C (diamond): band gap against thickness of a hydrogen-capped film with (111) faces

Target: a band gap of 2.895 eV for C (diamond), within 0.005 eV. The thickness of a hydrogen-capped film with (111) faces is varied in PBE runs with FLEUR MaX-R8.1. Relaxation of the structures was done earlier with PBEsol, not with the method used here. Runs are possible only at 6.2, 8.2, 10.3 and 12.3 Å.

A first run at 6.2 Å yields 2.945 eV. Because the first run already sits at the end of the available range and its result is too high, the search continues on the one remaining side with 8.2 Å, which yields 2.897 eV. This meets the target of 2.895 eV within tolerance, and no further runs are needed.